Which of 15 sulfur-doped crystals has a maximum gap near the Fermi level of 0.86 eV, within 0.09 eV? To answer this, the maximum gap near the Fermi level is calculated for one candidate at a time with r2SCAN in the unnamed code. Values of the change in volume per atom for all candidates, obtained in earlier calculations, are collected in the table below.

```
candidate,crystal structure,defect,change in volume (%)
MgTa2O6,P4_2/mnm,"S-doped, cell of 36 atoms",3.342
Cd3TeSe2,P3m1,"S-doped, cell of 54 atoms",-0.432
YSc5In2N8,R3m,"S-doped, cell of 48 atoms",2.180
In2Ge2O7,Fd-3m,"S-doped, cell of 44 atoms",3.461
BaTiO3,Amm2,"S-doped, cell of 40 atoms",4.199
Li3Bi,Fm-3m,"S-doped, cell of 32 atoms",-2.221
MgCdPI,P3m1,"S-doped, −1% biaxial strain in the (0001) plane, cell of 36 atoms",0.418
MgVO3,Cmcm,"S-doped, cell of 40 atoms",2.022
Al2CuAgTe4,I-4,"S-doped, cell of 32 atoms",-2.289
GaCdSbSe,R3m,"S-doped, cell of 52 atoms",-0.565
Ba2ZrO4,I4/mmm,"S-doped, cell of 35 atoms",4.149
ScInN2,Pmn2_1,"S-doped, cell of 32 atoms",3.939
HgP4,P2_1/c,"S-doped, cell of 30 atoms",0.185
MgSnAsP,I2_12_12_1,"S-doped, cell of 32 atoms",-0.219
Zr2HfTiO8,P2,"S-doped, cell of 48 atoms",1.110
```

Among sulfur-doped crystals, a larger change in volume per atom has mostly gone with a larger maximum gap near the Fermi level in earlier results, and the choice of candidates is guided by this.

1. The first calculation, for S-doped BaTiO3, yields 2.41 eV.
2. This is too high, so the next candidate has a smaller change in volume per atom: S-doped HgP4, with 0.185 %. It gives 0.74 eV.
3. On a straight line through the two latest results, the target corresponds to a change in volume per atom of about 0.473 %. Among the remaining candidates S-doped MgCdPI is nearest, with 0.418 %. Its value is 0.85 eV.

The crystal sought has therefore been found, after three runs.